At which biaxial strain in the plane normal to [111] does the shortest interatomic distance of KCl (rock salt) come to 3.135 Å, within 0.002 Å? Calculations with PBEsol, run in the unnamed plane-wave code, are used to answer this. Runs are restricted to the settings -2.5, -2.08, -1.67, -0.83, -0.42, 0, +0.42, +1.25, +1.67, +2.08 and +2.5 %.

The first run is made at +0.42 %. Result: 3.126 Å. The value so far is too low. Since stretching a crystal usually moves its atoms apart, +2.5 % was run next. It gave 3.147 Å.

A linear estimate from the last two runs puts the target near +1.31 %. The closest setting available is +1.25 %, which gives 3.134 Å. This is within the tolerance of the target, and the search ends.